Tuning the volume per atom of GaInP2 (P-4m2) by biaxial strain in the (001) plane

This entry determines the biaxial strain in the (001) plane at which the volume per atom of GaInP2 (P-4m2) reaches 22.25 Å³, within 0.06 Å³, using PBEsol calculations in VASP 6.6.1. Runs exist for -2.4, -1.2, 0, +1.2 and +2.4 % only.

Starting at +2.4 % yields 23.15 Å³. The value so far is too high. Since stretching a crystal usually gives it more volume, the next setting is 0 %, on the side this points to. It gives 22.63 Å³.

The last two runs, joined by a straight line, point to roughly -1.8 %. -1.2 % is the closest setting available and yields 22.35 Å³. The direction was right but the step too small. At -2.4 %, further on, the result is 22.06 Å³. No setting meets the target. Neighbouring settings -2.4 % and -1.2 % give results on either side of 22.25 Å³, both outside the tolerance. Of the two, -1.2 % comes closest with 22.35 Å³, and a linear interpolation places the target at about -1.6 %.